# Finding the strain along [001] under uniaxial stress that gives TiIr3O8 (Cmmm) a target transverse strain

This search asks at which strain along [001] under uniaxial stress the transverse strain of TiIr3O8 (Cmmm) reaches 0.4 %, within 0.1 %. PBEsol calculations in VASP answer it. A run is possible at -2, -1, +1 and +2 %, and at no setting in between or beyond.

We start at +2 % and obtain -0.8 %. Because the value is too low and a crystal that is stretched in one direction usually shrinks across it, the search chooses -1 % next. That run returns 0.4 %. With this result inside the tolerance, the search is complete.